Finding the biaxial strain in the (0001) plane that gives GeC (P3m1) a target band gap

The aim is to find the biaxial strain in the (0001) plane that brings the band gap of GeC (P3m1) to 1.78 eV, within 0.01 eV. Each run is an LDA calculation in Quantum ESPRESSO. These calculations start from structures that had already been relaxed with r2SCAN. For reference, the available settings are -4.5, -3, -1.5 and 0 %, and no others.

At -3 %, the first calculation yields 1.68 eV. Since the result is too low and the direction is not yet known, the next run is at 0 %. It yields 1.83 eV. From the last two runs, a linear estimate gives roughly -1.0 %. The next run is at -1.5 %, the nearest available setting, with a result of 1.78 eV. With this, the target of 1.78 eV is reached within the tolerance, and no further runs are needed.